A survey of films that contain platinum for a chosen maximum atomic spin moment

Calculations with SIESTA at the PBE level are applied to 10 films that contain platinum, one at a time, to find a crystal whose maximum atomic spin moment is 0.89 μB within 0.10 μB. Structural relaxation preceded the calculations and was performed with PBEsol.

Previous calculations have established the density of states near the Fermi level for each candidate, and the table that follows gathers these results.

| candidate | crystal structure | film | DOS within 0.2 eV of the Fermi level (states/eV per atom) |
|---|---|---|---|
| Ni2Pt(001) | Immm | 11.6 Å | 1.63 |
| CrPtTe4(10-10) | P-3m1 | 13.7 Å | 0.48 |
| Fe3Pt(111) | Cu3Au type | 8.5 Å | 1.13 |
| MnCoNiPt(110) | Pmm2 | 8.5 Å | 1.03 |
| Fe2NiPt(110) | Pmmm | 8.5 Å | 0.83 |
| Ni6PdPt(110) | – | 8 Å, Pt at the surface | 1.70 |
| Ni6Pt(100) | C2/m | 5.0 Å | 1.72 |
| NiPt(11-20) | R-3m | 9.4 Å | 1.53 |
| V2Ni3Pt3Si3Ge(110) | – | 7 Å, V at the surface | 0.82 |
| FePt(101) | P4/mmm | 4.4 Å | 0.94 |

The choice of candidates was guided by earlier results for films that contain platinum, in which a higher density of states near the Fermi level is mostly accompanied by a smaller maximum atomic spin moment.

Calculated first, CrPtTe4(10-10) has a maximum atomic spin moment of 3.19 μB. The value lies above the target, which points to a candidate whose density of states near the Fermi level is higher. For Fe3Pt(111), with 1.13 states/eV per atom, the result is 2.89 μB. Because the last value is too high, Ni6Pt(100) is chosen next for its higher density of states near the Fermi level of 1.72 states/eV per atom, yielding 0.77 μB. A straight line through the last two results puts the target at a density of states near the Fermi level of about 1.69 states/eV per atom. Of the remaining candidates, Ni6PdPt(110) comes nearest with 1.70 states/eV per atom, and it gives 0.77 μB. Too low a result leads next to Ni2Pt(001), whose density of states near the Fermi level of 1.63 states/eV per atom is lower, and the calculation gives 0.83 μB. The crystal thus satisfies the requirement, and the search concluded after five runs.